This section shows how to search a set of 9 crystals that contain zirconium for an electron–phonon coupling constant of 0.18, within 0.03. The electron–phonon coupling constant of each candidate is calculated in turn with PBEsol in the unnamed plane-wave code.

The following table gives the Drude plasma energy for every candidate. These values were obtained in earlier calculations.

```
candidate  structure  Drude plasma energy (eV)
ZrTiC2        P4/mmm                      3.35
ZrCo2Si2      I4/mmm                      4.40
ZrTiN2        P4/mmm                      7.84
ZrHfCO        P4/mmm                      6.91
ZrTaSi2         R-3m                      4.39
ZrHfC            R3m                      3.96
ZrVN          P4/nmm                      4.97
Zr2VC3         P-3m1                      3.71
ZrTiC2          R-3m                      3.38
```

For crystals that contain zirconium, earlier results suggest a simple rule: where the Drude plasma energy is higher, the electron–phonon coupling constant is mostly larger as well. We let this rule guide the search.

The first candidate is ZrHfC, with a calculated electron–phonon coupling constant of 0.31. Since the value is too high, the next candidate should have a lower Drude plasma energy. We take ZrTiC2 (R-3m) (3.38 eV) and find 0.19. Its value matches the target of 0.18 within the tolerance, so this crystal is the one we sought.